Among 16 crystals that contain germanium, one is sought whose effective electron mass lies within 0.030 mₑ of 0.122 mₑ. The effective electron mass is obtained candidate by candidate from r2SCAN+rVV10 calculations in VASP 6.6.1. The calculations start from structures relaxed beforehand with PBEsol. The following table gives, for each candidate, the band gap as found in earlier calculations.

```
candidate          band gap (eV)
ZnAl2GeO6 (I4/m)           1.499
Li2GeS3 (Cc)               2.911
CdGeP2 (I-42d)             1.282
GeTeO4 (Cmmm)              0.710
Si2GeSnO8 (Pmmm)           3.081
Hf3GeO8 (Immm)             2.817
GeSn3O8 (Immm)             1.692
HfGeO4 (I-4m2)             3.506
Ge3TeSeS (Cm)              0.412
Si3Ge3N8 (C2)              3.537
HfTiGe2O6 (Fm-3m)          2.026
Al2Ga2GeO8 (C2/m)          3.641
GeSn3O8 (Cmmm)             1.531
Si2Ge3SnN8 (Pm)            2.681
SiGeO4 (P2_12_12)          4.093
LiGeBO4 (I-4)              5.315
```

Earlier results for crystals that contain germanium show that those with a larger band gap mostly have a larger effective electron mass. This guides the choice of candidate.

The search begins with Al2Ga2GeO8, which gives 0.349 mₑ. With the result above the target, Si2Ge3SnN8 follows, having a band gap of 2.681 eV, which is smaller. Its result is 0.310 mₑ. The value lies above the target, so GeSn3O8 (Immm), whose band gap of 1.692 eV is smaller, is calculated next, giving 0.217 mₑ. Drawing a straight line through the two latest results gives a band gap of roughly 0.682 eV. GeTeO4, with 0.710 eV, is nearest among those remaining and returns 0.817 mₑ. GeTeO4 does not follow the expected tendency: its result moves away from the target, so factors other than the band gap play a part. With the result above the target, Ge3TeSeS follows, having a band gap of 0.412 eV, which is smaller. Its result is 0.149 mₑ. The result falls within the tolerance of the target, so this is the crystal being sought.